# Tuning the band gap of AlIn2As3 (I-4m2) by strain along [110] under uniaxial stress

At which strain along [110] under uniaxial stress does the band gap of AlIn2As3 (I-4m2) reach 0.209 eV, within 0.004 eV? PBEsol calculations in VASP answer this. The available settings are -3, -2, -1 and 0 %, and no others.

The run at 0 % comes first and returns 0.266 eV. Since the first run, at an extreme setting, came out too high, the search can only move in one direction. −2 % is next and yields 0.211 eV. That meets the target 0.209 eV within the tolerance. Search complete after two runs.